We want to find, among 9 crystals that contain germanium, a crystal with a band gap of 4.837 eV, allowing 0.100 eV either way. The band gap is calculated for one candidate after another with evGW0@r2SCAN in VASP 6.6.1. The structures used here were relaxed beforehand with HSE06, another method. We already have the mean atomic mass for all the candidates, as listed here.

```
candidate    structure  mean atomic mass (u)
SiGe5N8             Pm                 35.95
Zr2TiGeO8         Cmm2                 35.91
SiGeSn2O8        I-4m2                 38.84
Ge2Bi2S5            Cm                 80.39
GePb3Te4           R3m                150.58
ZrGe2SnO6       P4/mmm                 45.12
Ag2GeS3         Cmc2_1                 64.09
Ge4Te3Se            Pm                 94.04
Ti4Ni3PtGe4      P-43m                 71.10
```

Earlier results tell us something helpful about crystals that contain germanium: those with a higher mean atomic mass mostly have a smaller band gap. We let this guide the search.

Our first calculation is for Ge4Te3Se, with a result of 0.403 eV. To bring the value up toward the target, we try SiGe5N8, with a lower mean atomic mass of 35.95 u. The result is 4.837 eV. This is within the tolerance of the target, so this crystal is the one we were looking for.